# Biaxial strain in the (0001) plane required for a target mean nearest-neighbour distance in Hg2AsF (P-6m2)

For Hg2AsF (P-6m2), the biaxial strain in the (0001) plane that gives a mean nearest-neighbour distance of 2.647 Å within 0.004 Å is determined with PBE, using Quantum ESPRESSO. Runs are possible only at the following settings: -1.5, -0.75, 0, +0.75 and +1.5 %.

The first run, at +1.5 %, gives 2.682 Å. The value obtained so far is too high. Since stretching a crystal usually moves its atoms apart, 0 % was run next, and 2.650 Å was obtained. The target of 2.647 Å is thereby met within the tolerance. No further runs are needed.